Which of the 8 crystals of space group P2_1 has a formation energy of -0.293 eV/atom? A result within 0.040 eV/atom is accepted, and the formation energy is obtained for each candidate separately from PBE calculations in VASP.

For all candidates, the mean atomic mass is known in advance. The values are as follows.

```
candidate,mean atomic mass (u)
CrAlCoSb,64.9
WMoO6,47.0
LaCrIr,127.7
Al2GaPN2,30.4
InNiCuSb,89.7
MgZnSi2N4,25.2
Ni2SiGe,54.5
CoPdSi2,55.4
```

Earlier results for crystals of space group P2_1 show a tendency for a higher mean atomic mass to go with a higher formation energy, and this tendency guides the search.

1. The first candidate chosen is WMoO6. Its formation energy is calculated as -2.060 eV/atom.
2. A value below the target calls for a crystal with a higher mean atomic mass. The choice falls on InNiCuSb (89.7 u), which yields -0.053 eV/atom.
3. This is too high, so a crystal with a lower mean atomic mass is taken next: CrAlCoSb, whose mean atomic mass is 64.9 u. It gives 0.036 eV/atom.
4. The rule of thumb is not followed by CrAlCoSb, whose result lies further from the target. Factors other than the mean atomic mass must therefore play a part, and the search is continued. A value above the target calls for a crystal with a lower mean atomic mass. The choice falls on Ni2SiGe (54.5 u), which yields -0.266 eV/atom.

Since the target of -0.293 eV/atom is met within the tolerance, this crystal is taken as the answer.